There are 15 crystals that contain cadmium to choose from. The aim is a Debye temperature of 297.4 K, within 7.0 K. Candidates are calculated one after the other with WC in SIESTA 5.4.2. Earlier calculations give the volume per atom for every candidate. The following table lists them.

\begin{tabular}{lrr}
\hline
candidate & structure & volume per atom (Å³) \\
\hline
Ti2CdPb & Pmmm & 19.224 \\
CdS & wurtzite & 24.482 \\
Mg2ZnCdSe4 & P-42m & 26.301 \\
MgZn2CdSe4 & P-42m & 25.350 \\
ZnCdO2 & Cm & 13.682 \\
CaCdPF & P4/nmm & 17.794 \\
Zn3CdO4 & P-43m & 12.793 \\
Cd3TeS2 & I-4m2 & 27.845 \\
ZnCd3Te4 & P-43m & 32.906 \\
Cd3PbTe4 & P-43m & 36.872 \\
Zn3CdO4 & Amm2 & 13.229 \\
CdTe & rock salt & 26.718 \\
CdS & rock salt & 19.637 \\
ZnCdO2 & Pmc2\_1 & 13.667 \\
CdPb2Te3 & P-3m1 & 31.509 \\
\hline
\end{tabular}

The choice is guided by a trend. For crystals that contain cadmium, those with a larger volume per atom mostly show a lower Debye temperature.

The search starts with Cd3PbTe4, which gives 72.3 K. This is too low. The next candidate should have a smaller volume per atom. We take ZnCdO2 (Pmc2_1), with a volume per atom of 13.667 Å³. It gives 249.0 K. The value is too low. A smaller volume per atom is called for, so Zn3CdO4 (P-43m) comes next (12.793 Å³). The result is 365.2 K. The value is too high. A larger volume per atom is called for, so Zn3CdO4 (Amm2) comes next (13.229 Å³). The result is 301.8 K. The result matches the target of 297.4 K. This crystal is the one sought.